The aim is to find the pressure at which the volume per atom of GaInTe2 (I4/mcm) comes to 28.5 Å³, within 0.2 Å³, using HISS+SOC calculations in the unnamed code. The accessible settings are limited to 0, 1, 2 and 4 GPa, and no intermediate values can be run.

A first run at 1 GPa yields 29.5 Å³.
At this stage the value is too high. Given that pressure lowers the volume per atom, 2 GPa is the setting to try next, and it gives 28.6 Å³.
Here the result falls within the tolerance, which concludes the search.